The aim was to find the pressure for which SnPbO3 (cubic perovskite) has a band gap of 1.38 eV, to a tolerance of 0.03 eV. Calculations were carried out with LDA in GPAW. The structures were not relaxed in this step but had already been optimised with r2SCAN. Runs are available at 0, 2.5, 5 and 7.5 GPa and at no other settings.

An initial calculation at 0 GPa returned 1.01 eV. The result at the limiting setting was too low, which left a single direction open for the search. The value obtained with 2.5 GPa was 1.19 eV. The last two results, joined by a straight line, point to about 5.1 GPa. A calculation at the nearest available setting, 5 GPa, gave 1.36 eV. The search therefore converged at 5 GPa, with 1.36 eV, after three runs.